Memo: which of the crystals of space group R-3m meets the wanted mean nearest-neighbour distance

Out of 10 crystals of space group R-3m, I want one whose mean nearest-neighbour distance comes to 2.50 Å within 0.02 Å. The calculations use rev-vdW-DF2 in VASP 6.6.1, and I do them for one candidate at a time.

For each candidate I already have the mean atomic mass:

```
candidate  mean atomic mass (u)
ScHO2                      19.5
Sn4P3                      81.1
ZrHf3S8                    73.6
GePb                      139.9
HfTe2                     144.6
Ge                         72.6
Ga4P3                      53.1
ZrS2                       51.8
SnPbCl4                    78.0
MnBi2Te4                  140.5
```

For crystals of space group R-3m, earlier results link a higher mean atomic mass to a larger mean nearest-neighbour distance in most cases. That guided which candidate I took.

1. For ScHO2, the first candidate, I get 1.44 Å.
2. Since the result is below the target, I picked a crystal with a higher mean atomic mass: GePb, at 139.9 u. It gives 2.73 Å.
3. That is too high, so the next candidate should have a lower mean atomic mass. I chose Sn4P3, whose mean atomic mass is 81.1 u. It gives 2.73 Å.
4. Above the target, so next comes Ga4P3, whose mean atomic mass is lower at 53.1 u. It gives 2.51 Å.

This crystal meets the criterion, so I stopped after four runs.